Tuning the band gap of AlBN2 (P-6m2) by pressure

Which pressure gives AlBN2 (P-6m2) a band gap of 2.092 eV within 0.020 eV? Calculations with PBE+D3(BJ) in Quantum ESPRESSO 7.5 answer this. Only 0, 1, 2 and 4 GPa can be used as settings for the runs.

We start at 0 GPa and obtain 2.310 eV. Too high a value from the first run, made at the outermost setting, leaves one side to search. Running 2 GPa next yields 2.099 eV. The tolerance is met, and the search concludes.